### Search among crystals of three elements for a crystal with a specified Debye temperature

Among 10 crystals of three elements, the aim was to find one with a Debye temperature of 372.0 K within 20.0 K. The Debye temperature was calculated for one candidate at a time with MACE-MPA-0 in MACE. The table below lists the mean atomic mass, known in advance for each candidate.

```
candidate,mean atomic mass (u)
In2NiCu (P2/m),88.0
Lu4S3O3 (Pm),84.4
NbAlRu2 (P4/mmm),80.5
CrFeRh2 (Pmmm),78.4
LuGaO3 (R3c),58.5
B6P5N (P31m),19.5
HfCo3P2 (P6/mmm),69.5
HfMnSi (P6_3/mmc),87.2
Sc5InN6 (P2/m),35.3
Ta8BC3 (P422),124.5
```

Candidates were selected using the trend found earlier for crystals of three elements: a higher mean atomic mass mostly came with a lower Debye temperature.

The initial candidate, HfCo3P2, gave a Debye temperature of 475.7 K.

The result was too high, so a crystal with a higher mean atomic mass was chosen next: HfMnSi, with a mean atomic mass of 87.2 u. It gave 363.6 K.

This value agreed with the target of 372.0 K within the tolerance, and the crystal was taken as the one sought.